The target was a shortest interatomic distance of 2.713 Å for Pt (fcc), within 0.003 Å, reached by varying the isotropic strain. The calculations used r2SCAN in the unnamed code. Runs were possible only at -3, -2.5, -2, -1.5, -1, -0.5 and 0 %.

Run 1 was made at 0 % and gave 2.787 Å. It is known that stretching the lattice lengthens the bonds. Because the current value was too high, −1 % was chosen next. It gave 2.759 Å. A straight line through the last two runs reached the target at about −2.64 %. The nearest available setting, −2.5 %, gave 2.718 Å. The value approached the target without reaching it, so −3 % was tried next. It returned 2.704 Å. The search ended without a match. Neighbouring settings −3 % and −2.5 % bracketed 2.713 Å, yet both missed the tolerance. −2.5 % came nearest with 2.718 Å, and a straight line between the two results crossed the target near −2.68 %.

For reference, each run is listed below in order of execution.

```
strain (%),shortest distance (Å)
0,2.787
-1,2.759
-2.5,2.718
-3,2.704
```